### Which of the films with (11-20) faces has the wanted surface energy

Problem: which of the 12 films with (11-20) faces has a surface energy of 0.33 J/m², to within 0.04 J/m²? The surface energy is calculated with PBE in CP2K, one candidate at a time. Earlier calculations give the mean nearest-neighbour distance of each candidate, listed below.

```
candidate         crystal structure    film  mean nearest-neighbour distance (Å)
Ca3Se2S(11-20)                P-6m2  10.2 Å                                 2.83
Y2Te2O(11-20)                 P-6m2   4.0 Å                                 2.61
ZnCdTeSe(11-20)                 R3m   8.6 Å                                 2.55
ScAlN2(11-20)                   R3m  11.5 Å                                 1.93
CaSiGe(11-20)                   R3m   5.9 Å                                 2.64
TiCuO2(11-20)                  R-3m   5.8 Å                                 1.92
LaLuO3(11-20)                  P3m1   7.5 Å                                 2.20
Al2CO(11-20)                    R3m   8.1 Å                                 1.88
Pb2PF(11-20)                   R-3m   8.3 Å                                 2.53
Li4PCl(11-20)                  R-3m   8.4 Å                                 2.39
Ca2N(11-20)                    R-3m   9.0 Å                                 2.30
KSn2AsBr2(11-20)              P-6m2   4.2 Å                                 2.93
```

We are guided by earlier results for films with (11-20) faces: where the mean nearest-neighbour distance is larger, the surface energy is mostly lower.

Candidate 1 is ZnCdTeSe(11-20), with a surface energy of 0.24 J/m².

Too low. We therefore take Pb2PF(11-20), whose mean nearest-neighbour distance is smaller (2.53 Å), and obtain 0.36 J/m².

We have found the crystal matching 0.33 J/m², after two runs.